At which pressure does the density of K2GaBO4 (F-43m) come to 3.50 g/cm³, within 0.01 g/cm³? This is answered with PET-OMAD-S in UPET. Values can be obtained at 0, 2.5, 5 and 7.5 GPa, but not in between.

The search starts at 0 GPa. This gives 3.43 g/cm³.

The result so far is too low. Since pressure raises the density, the next setting is 5 GPa. It gives 3.57 g/cm³.

By a linear estimate from the last two runs, the target lies at about 2.5 GPa. The next run is at 2.5 GPa, the closest setting. It gives 3.50 g/cm³.

This lies close enough to the target of 3.50 g/cm³. The search stops after three runs.